We want to find the share of Hg replaced by Zn at which HgTe (zinc blende) has a mean nearest-neighbour distance of 2.699 Å, give or take 0.005 Å. To find it, we run Stillinger-Weber calculations in LAMMPS 22 Jul 2025. The available settings are limited to 0, 25, 50, 75 and 100 %.

The first calculation is done at 0 %. It comes out at 2.797 Å.

The value from the first run, made at one end of the range of settings, is too high. The remaining candidates all lie on one side of it. Taking 25 % next, we get 2.713 Å.

That moved toward the target without reaching it. The next run is further on, at 50 %, and gives 2.689 Å.

Here the search finds no suitable setting. Neighbours 25 % and 50 % give results on either side of 2.699 Å, and both are outside the tolerance. The best we can do is 50 %, at 2.689 Å. Interpolating in a straight line between the two results, the target would be reached at about 40 %.